Task: determine the biaxial strain in the (0001) plane for which the volume per atom of AlGaSbAs (P3m1) equals 26.0 Å³ to within 0.1 Å³, using PET-OMat-S calculations in UPET. Restrict the search to -1.6, -0.8, 0, +0.8 and +1.6 %, since these are the only settings at which runs can be carried out.

The first run, at 0 %, gives 26.7 Å³. So far the result is too high, and stretching a crystal usually gives it more volume. This points to −0.8 %, where we obtain 26.4 Å³. A straight line through the two latest results meets the target near −1.87 %, so the next run is at −1.6 %: 26.0 Å³. That is close enough to the target, so we stop here.